Target band gap of ZnSiN2 (P3m1): determination of the biaxial strain in the (0001) plane

Calculations with PBE in VASP determine the biaxial strain in the (0001) plane at which the band gap of ZnSiN2 (P3m1) comes to 0.40 eV, within 0.01 eV. Runs can be performed at -1.2, 0, +1.2 and +2.4 % and at no other setting.

The search begins at +1.2 %, giving 0.51 eV.

The result exceeds the target, and one run cannot show the way, so a run at 0 % follows. It yields 0.61 eV.

A straight line through the last two runs reaches the target at about +2.5 %. The nearest available setting, +2.4 %, gives 0.40 eV.

The target 0.40 eV is met within the tolerance, which ends the search after three runs.

Below, the same runs appear in the order in which they were carried out.

```
strain (%)  band gap (eV)
1.2                  0.51
0                    0.61
2.4                  0.40
```